The question here: at what biaxial strain in the (0001) plane does the maximum atomic spin moment of VMnB2O6 (R-3) reach 4.042 μB, within 0.009 μB? We answer it with r2SCAN+rVV10 calculations in the unnamed code. The structures used here had already been relaxed with PBE. Calculations can be done at -1.2, 0, +1.2 and +2.4 % and at no other settings.

Starting at 0 %, we obtain 3.980 μB.
That is too low, and one run cannot tell us which way to go, so we try -1.2 % next. It gives 3.921 μB.
The last two runs, joined by a straight line, point to roughly +1.3 %. We take +1.2 %, the nearest option, which gives 4.043 μB.
This is within the tolerance, and no further runs are needed.